**Which of the films that contain lead has the wanted electron affinity?**

Our aim was to find a candidate among 11 films that contain lead with an electron affinity within 0.05 eV of 4.27 eV. The calculations were done one crystal at a time in GPAW 26.7.0 with PBEsol.

Here are the band gaps of all the candidates, as found in earlier calculations.

| candidate | crystal structure | film | band gap (eV) |
|---|---|---|---|
| Pb3Te2Se(001) | Immm | 13.4 Å | 0.3 |
| SnPbTeS(11-20) | R3m | 8.6 Å | 0.8 |
| PbClF(100) | P4/nmm | 8.1 Å | 3.8 |
| CdPbSeS(11-20) | R3m | 8.3 Å | 1.6 |
| Cd3Ge5Pb2N10(11-20) | – | 8 Å, Pb at the surface | 0.5 |
| Ti3Pb2O8(110) | C2/m | 16.0 Å | 1.9 |
| Cd2PbS3(100) | Imm2 | 8.4 Å | 1.7 |
| Pb5Te3Se2(010) | C2/m | 9.5 Å | 0.7 |
| CdPb2S3(100) | Immm | 4.0 Å | 1.8 |
| PbSnS2(110) | P4/mmm | 5.8 Å | 1.3 |
| MgPbO2(100) | P4/nmm | 8.0 Å | 1.8 |

Our choice was guided by earlier results for films that contain lead, where those with a larger band gap mostly have a smaller electron affinity.

1. For CdPbSeS(11-20), our first candidate, we get an electron affinity of 3.66 eV.
2. The result is too low. Pb3Te2Se(001), with a band gap of 0.3 eV, is a candidate with a smaller band gap, and it gives 4.30 eV.

Since this is within the tolerance of the target, we can stop here.